This entry records a search for the biaxial strain in the (0001) plane at which GaN (wurtzite) has a band gap of 2.81 eV, to within 0.02 eV. All runs use HSE06@PBE in GPAW 26.7.0. All calculations start from geometries relaxed with PBE. Only the settings 0, +1, +2 and +3 % were available for the calculations.

Starting at 0 %, the calculation yielded 2.92 eV.

Because the first run was made at the extreme setting and its result was too high, the search can proceed in one direction only. The run at +1 % followed and gave 2.80 eV.

This result falls within the accepted tolerance around the target of 2.81 eV. No further setting was tested.